## The lattice parameter c of Zr2HfNb2N5 (I4mm) as a function of pressure

At which pressure does the lattice parameter c of Zr2HfNb2N5 (I4mm) reach 21.985 Å, within 0.030 Å? We answered this with calculations using PET-OMAD-S in UPET 0.3.1. Calculations are available only at 0, 5, 10 and 20 GPa, so the answer is limited to these settings.

Starting at 0 GPa, we obtain 22.529 Å. Given that pressure usually shortens the lattice parameters, a value that is too high points toward 10 GPa, and the run there gave 22.241 Å. A linear estimate from the last two runs points to about 18.9 GPa. We used 20 GPa, as near to this as possible, and found 21.991 Å. This is within the tolerance, which ends the search after three runs.

Taken together, the runs described above are shown in the table below in the sequence in which they were done.

```
pressure (GPa)	c (Å)
0	22.529
10	22.241
20	21.991
```